Calculations with LAK in VASP are used to search 13 crystals that contain caesium for one with a band gap of 3.35 eV, within 0.10 eV. Only one candidate is calculated at a time.

The formation energy of each candidate is known from earlier calculations and is listed in the table below.

```
candidate                  formation energy (eV/atom)
CsPt2Te3 (R-3m)                                 -0.78
CsSnBr3 (Pnma)                                  -1.53
CsRbPtI6 (F-43m)                                -1.15
CsSnF3 (R3c)                                    -2.79
CsZnAs (P-6m2)                                  -0.58
CsBaH3 (cubic perovskite)                       -0.43
CsPt2Se3 (R-3m)                                 -0.83
CsPbI3 (cubic perovskite)                       -1.33
CsKSn2P2 (P3m1)                                 -0.42
CsBrO3 (R3m)                                    -0.83
CsZnSb (P-6m2)                                  -0.53
CsPbBr3 (Pnma)                                  -1.71
CsS3F (R3m)                                     -0.71
```

Earlier results for crystals that contain caesium show that those with a higher formation energy mostly have a smaller band gap. This is used to guide the choice of the next candidate.

The first candidate is CsS3F, and its band gap is found to be 2.14 eV. A value below the target calls for a crystal with a lower formation energy. The choice falls on CsPbI3 (-1.33 eV/atom), which yields 2.00 eV. For CsPbI3, the value departs from the target instead of approaching it, which shows that the formation energy is not the only factor. The search goes on. A value below the target calls for a crystal with a lower formation energy. The choice falls on CsPbBr3 (-1.71 eV/atom), which yields 3.39 eV. Since the target of 3.35 eV is met within the tolerance, this crystal is taken as the answer.